Matching a wanted volume per atom across crystals of space group I-42d

The task: find one of 11 crystals of space group I-42d whose volume per atom is 24.607 Å³, within 0.500 Å³. We calculate candidates one by one with MACE-MPA-0 in MACE. The mean atomic mass of every candidate is already known. The table lists it.

```
candidate  mean atomic mass (u)
InCuSe2                    84.1
Ge2SnN4                    45.7
Y2AsPO8                    34.3
AlAgS2                     49.7
GeO2                       34.9
CdSiAs2                    72.6
Al2TeC                     48.4
ZnSnP2                     61.5
Al2CO                      20.5
BeSiAs2                    46.7
AgGaS2                     60.4
```

Among crystals of space group I-42d, a higher mean atomic mass mostly goes with a larger volume per atom, as earlier results show. This guides our next pick. The search begins with ZnSnP2, at a volume per atom of 23.363 Å³. This is too low. So we pick a crystal with a higher mean atomic mass: CdSiAs2, with 72.6 u. It gives 24.797 Å³. That matches the target of 24.607 Å³, and we stop here after two runs.